The task was to find the biaxial strain in the (001) plane at which the minimum optical phonon frequency of SiCO4 (P2) reached 84.90 cm⁻¹, within 0.40 cm⁻¹. This was determined with PBEsol calculations in the unnamed code. Only the settings 0, +1.5, +3 and +4.5 % were available for runs.

The search started at 0 %, which gave 93.16 cm⁻¹.

The initial setting was at one end of the range, and the result was too high. All remaining candidates lay on one side of it. The next run used +1.5 % and gave 92.36 cm⁻¹.

The result moved toward the target without reaching it. The search continued to +4.5 %, which gave 84.71 cm⁻¹.

The tolerance was met, and the search ended here.

The runs, interpolated, gave about +4.43 % as the setting for exactly 84.90 cm⁻¹.